Question: at which pressure does the minimum direct gap of LaBr2 (P6_3/mmc) reach 1.07 eV, within 0.01 eV? We answer this with r2SCAN+rVV10 calculations in the unnamed plane-wave code. Only the settings 0, 0.3, 0.7, 1.5, 3 and 5 GPa are available for runs.

The search begins at 0.3 GPa, with a result of 1.10 eV. The value is above the target. To find the direction, a second run is made at 0.7 GPa. The result is 1.09 eV. The last two runs suggest, by a straight line, a setting of about 1.50 GPa. The closest we can use is 1.5 GPa. It gives 1.07 eV. The result falls within the tolerance. The search is done, with three runs in total.

All runs from this page are collected here. They appear in the order they were made.

| pressure (GPa) | minimum direct gap (eV) |
|---|---|
| 0.3 | 1.10 |
| 0.7 | 1.09 |
| 1.5 | 1.07 |